Question: at which pressure does the Grüneisen parameter of MoC (WC type) reach 1.635, within 0.007? Calculations with PET-OMAD-S in UPET are used to answer it. The settings at which a run can be performed are 0, 2.5, 5 and 10 GPa, and no intermediate values are available.

A first calculation at 0 GPa gives 1.508. The first run used the outermost setting and gave a value that is too low. Only settings on one side remain, so the next run uses 5 GPa. It gives 1.565. A straight line through the two latest results gives about 11.1 GPa. The nearest setting that can be used is 10 GPa. It gives 1.640. The result matches 1.635 within the tolerance. The search ends here.